We searched 14 crystals that contain gallium for an elastic constant C11 of 40.1 GPa (within 10.0 GPa). The elastic constant C11 of each candidate was computed in turn with PBEsol in SIESTA. Earlier calculations give the volume per atom for every candidate, as summarised in the following table.

```
candidate	structure	volume per atom (Å³)
Ga2SbP	P3m1	24.69
GaRu	CsCl type	13.52
AlGaSbAs	P3m1	26.12
KGa2In	Heusler	23.79
GaP	zinc blende	20.53
Lu2MgGa	Heusler	21.83
AlGa2SbAs2	P3m1	25.33
ScGa3	Cu3Au type	16.78
GaPt3	Cu3Au type	14.78
KGaHg2	F-43m	23.33
ZnGa4CdO8	F-43m	11.10
KGa3	Fm-3m	21.73
LaGa3	Cu3Au type	21.34
VGaNi2	Heusler	11.83
```

Earlier work on crystals that contain gallium shows that their volume per atom and elastic constant C11 mostly move in opposite directions: a larger volume per atom tends to mean a lower elastic constant C11. This informs our choice.

First in line is VGaNi2. Its elastic constant C11 is 215.6 GPa.

This is too high, so we turn to a crystal with a larger volume per atom: KGa3, whose volume per atom is 21.73 Å³. It gives 41.0 GPa.

This is within the tolerance of the target value, so this crystal is the one we were looking for, found after two runs.